At what biaxial strain in the (0001) plane does the volume per atom of Ta2WMo2C5 (P3m1) reach 10.98 Å³, to within 0.03 Å³? This question is addressed here by calculations with PBEsol in GPAW 26.7.0. The set of settings at which calculations were possible is limited to 0, +1, +2 and +3 %.

A first run is made at +1 %, giving 10.80 Å³. Given that the present result is too low, and given that stretching a crystal usually gives it more volume, the appropriate next setting is +3 %. It gives 11.15 Å³. A straight line through the last two results reaches the target at about +2.0 %. The nearest available setting is +2 %, which gives 10.97 Å³. This value meets the target of 10.98 Å³ within the tolerance, so no further runs are required.

For reference, the table below lists every run discussed so far, arranged in the order of execution.

| strain (%) | volume per atom (Å³) |
|---|---|
| 1 | 10.80 |
| 3 | 11.15 |
| 2 | 10.97 |